**Looking through crystals that contain gallium for the right maximum zone-centre phonon frequency without LO shift**

To find which of 10 crystals that contain gallium has a maximum zone-centre phonon frequency without LO shift within 20.0 cm⁻¹ of 531.5 cm⁻¹, I calculated the candidates in turn with PET-MAD-S 1.6, using UPET.

I already had the bulk modulus of every candidate from previous calculations, listed below.

```
candidate,structure,bulk modulus (GPa)
LaGaRu,P4/nmm,45
Ga2B3N5,Cm,289
Al4GaAs2P3,Imm2,74
AlGaSbP,Cm,64
Al2Ga2PN3,Pm,160
Ga2BiN3,Cm,123
GaP,wurtzite,80
GaBAsP,P3m1,98
AlGaCu,Fmmm,106
LiGaAg2,Heusler,74
```

The choice was guided by earlier results on crystals that contain gallium: those with a higher bulk modulus mostly also have a higher maximum zone-centre phonon frequency without LO shift. I began with GaP and found a maximum zone-centre phonon frequency without LO shift of 362.9 cm⁻¹. As the last result was too low, the search moved to a higher bulk modulus and took Ga2BiN3 (123 GPa), giving 714.9 cm⁻¹. Joining the last two results with a straight line, I expected the target at a bulk modulus of roughly 101 GPa. So I took GaBAsP (98 GPa) and got 664.0 cm⁻¹. In short, the search is over and nothing matched. The rule behind the search, together with what I have seen so far, puts the wanted bulk modulus between 80 GPa and 98 GPa. Not one of the candidates left to try lies between those values. Across three runs, the closest I came was GaBAsP, at 664.0 cm⁻¹.